The aim is to find the biaxial strain in the (0001) plane at which the volume per atom of ScAu2BiO4 (P-3m1) comes to 15.893 Å³, within 0.030 Å³. Calculations with AM05 in SIESTA 5.4.2 are used for this. Only the settings -1.5, -0.75, 0, +0.75 and +1.5 % are available for runs.

A first run is made at -0.75 %. It gives 15.758 Å³.
It is known that stretching a crystal usually gives it more volume. With the current value too low, this points to +0.75 % as the next setting, which gives 16.058 Å³.
A linear estimate through the two latest runs gives about -0.07 %. The run at the nearest setting, 0 %, yields 15.908 Å³.
The target is 15.893 Å³, and this result falls within the tolerance. The search ends after three runs.